# Search among crystals of space group Pmn2_1 for a chosen minimum direct gap

Which of 13 crystals of space group Pmn2_1 has a minimum direct gap of 2.66 eV, within 0.10 eV? The minimum direct gap is calculated for one candidate at a time with PBEsol in VASP. Earlier calculations give the volume per atom of each candidate. They are listed below.

| candidate | volume per atom (Å³) |
|---|---|
| AlBN2 | 8.000 |
| Zn2TeSe | 25.081 |
| AgAsF4 | 12.810 |
| ScGaN2 | 12.633 |
| ZrHfO4 | 12.535 |
| ScInN2 | 14.829 |
| Sn2SeS | 24.812 |
| GaInN2 | 13.289 |
| MgHf2CdO6 | 11.687 |
| SrCaH4 | 12.863 |
| Ba2CdHgO4 | 17.236 |
| FeSbI | 21.169 |
| ScNbO4 | 11.348 |

The choice is guided by earlier results for crystals of space group Pmn2_1. In these, a larger volume per atom mostly comes with a smaller minimum direct gap. GaInN2 is calculated first. It gives 0.42 eV. Below the target. The search turns to AlBN2, whose volume per atom is 8.000 Å³, a smaller value. Its result is 4.44 eV. Linear estimate from the last two results: volume per atom of about 10.342 Å³. Nearest remaining candidate: ScNbO4, at 11.348 Å³. Result: 2.60 eV. The crystal meets the target. No further candidates are needed.